Locating a wanted maximum zone-centre phonon frequency without LO shift among crystals of space group Pnma

Calculations with PBEsol in VASP are used to search 10 crystals of space group Pnma for one whose maximum zone-centre phonon frequency without LO shift comes to 155 cm⁻¹, allowing a deviation of 10 cm⁻¹, with one candidate calculated at a time. Each candidate's mean atomic mass is available beforehand and is given in the following table.

| candidate | mean atomic mass (u) |
|---|---|
| TiNiSi | 44.88 |
| LiMgN | 15.08 |
| NbPtSi | 105.36 |
| TlAgSe | 130.41 |
| HfFeSi | 87.47 |
| CsPbBr3 | 115.96 |
| LiMgP | 20.74 |
| ZrMoSi | 71.75 |
| LiMgAs | 35.39 |
| PbF2 | 81.73 |

Among crystals of space group Pnma, a higher mean atomic mass has mostly gone together with a lower maximum zone-centre phonon frequency without LO shift in earlier results, which provides a guide for the search.

For the first candidate, LiMgAs, the result is 397 cm⁻¹. Because the value exceeds the target, NbPtSi is tried next, since its mean atomic mass of 105.36 u is higher. It returns 430 cm⁻¹. The result for NbPtSi moved away from the target, contrary to the rule of thumb, which shows that the mean atomic mass is not all that counts. The search nevertheless continues. With the value too high, the next choice is TlAgSe, which has a higher mean atomic mass of 130.41 u and gives 161 cm⁻¹. TlAgSe meets the target with 161 cm⁻¹, and the search ends after three runs.